The question is at which share of Se replaced by S the lattice parameter a of WMoSe4 (single layer) reaches 3.2758 Å, within 0.0040 Å. I answered it with GFN1-xTB calculations in tblite. Runs are restricted to the following settings: 0, 25, 50, 75 and 100 %.

At 75 %, the first calculation gives 3.2562 Å. That is too low, and one run does not show which way to go, so the second run is at 25 %. It gives 3.2975 Å.

A linear estimate from the last two points puts the target near 51 %. The closest setting that can be run is 50 %, and it gives 3.2742 Å. With this result inside the tolerance, the search is complete after three runs.